**Choosing a crystal with a set band gap from a group of crystals of space group C2**

Among 9 crystals of space group C2, the aim was to find one with a band gap of 5.993 eV, within 0.100 eV. Each candidate was calculated separately with PBE0@PBE in GPAW 26.7.0. For the geometry, structures that had previously been relaxed with r2SCAN were used. Before the search began, the mean atomic mass of each candidate was known. It is given below.

```
candidate      mean atomic mass (u)
SiGeO4                        27.45
K2GePbO4                      52.75
Sn2TeS3                       76.87
Rb2GePbO4                     64.35
Cs2AlGaS4                     61.35
CdSi2SnO7                     36.30
MgZnCd2Hg2Te6                123.44
Cs2GePbO4                     76.21
Si2SnO6                       30.10
```

Earlier results for crystals of space group C2 showed that those with a higher mean atomic mass mostly had a smaller band gap, and this was used to guide the choice of candidates. I started with Rb2GePbO4, which gave 4.588 eV. Because the result was too low, the search turned to a lower mean atomic mass. CdSi2SnO7, with a mean atomic mass of 36.30 u, gave 5.380 eV. Since the result was below the target, I moved to a lower mean atomic mass and took SiGeO4 (27.45 u). This gave 7.255 eV. A linear estimate based on the last two results gave a mean atomic mass of about 33.41 u. The closest remaining candidate, Si2SnO6 at 30.10 u, gave 6.055 eV. This identified the crystal that had been sought, so no more candidates were checked.